# A search over strain along a shortest lattice vector under uniaxial stress for a target minimum direct gap in W2Se3S (single layer)

At which strain along a shortest lattice vector under uniaxial stress does W2Se3S (single layer) reach a minimum direct gap of 1.538 eV, within 0.007 eV? We determine this by PBE calculations with VASP. The runs can only be carried out at the following settings: 0, +1, +2 and +3 %.

At +2 %, the first calculation gives 1.494 eV. The value is below the target. A single run does not show the direction, so we try +3 % next and obtain 1.446 eV.

From a linear estimate through the two most recent runs, the target should lie at about +1.1 %. The next run is at +1 %, the nearest available setting, and gives 1.540 eV. That is close enough to the target, and no further run is needed.